Target: an elastic constant C33 of 96.4 GPa, within 20.0 GPa. Candidates: 13 crystals that contain vanadium. Each is calculated in turn with PET-MAD-S 1.6 in UPET.

Known formation energy, taken from earlier calculations, per candidate:

\begin{tabular}{lrr}
\hline
candidate & structure & formation energy (eV/atom) \\
\hline
HfVSiN & R3m & -0.875 \\
TaVC & P3m1 & -0.614 \\
ZrVRu & P-62m & -0.167 \\
TiVC2 & P4/mmm & -0.802 \\
TaV6 & I4/mmm & 0.005 \\
V2C & CdI2 type & -0.597 \\
V2SiC & R-3m & -0.530 \\
TaNb3VN5 & R3m & -1.114 \\
Ta2VN3 & R32 & -1.368 \\
VMoC2 & R3m & 0.172 \\
VGe2Sb & R3m & 0.258 \\
VWC & I-4m2 & -0.244 \\
Zr2VN3 & P-6m2 & -1.374 \\
\hline
\end{tabular}

For crystals that contain vanadium, earlier results indicate that the elastic constant C33 is mostly lower where the formation energy is higher. The search uses this to decide which candidate to try.

The first candidate is HfVSiN. Its elastic constant C33 is 338.9 GPa.

Too high, so the search moves to a higher formation energy. ZrVRu has −0.167 eV/atom and gives 140.2 GPa.

Linear estimate: a formation energy of about −0.011 eV/atom. Nearest remaining candidate: TaV6, with 0.005 eV/atom. Result: 206.2 GPa.

TaV6 goes against the rule of thumb. Its result is further from the target. The formation energy alone does not decide. The search continues. As the result exceeds the target, the next candidate should have a higher formation energy. VGe2Sb, with 0.258 eV/atom, gives 85.2 GPa.

This is the one that was looked for, with the target of 96.4 GPa met.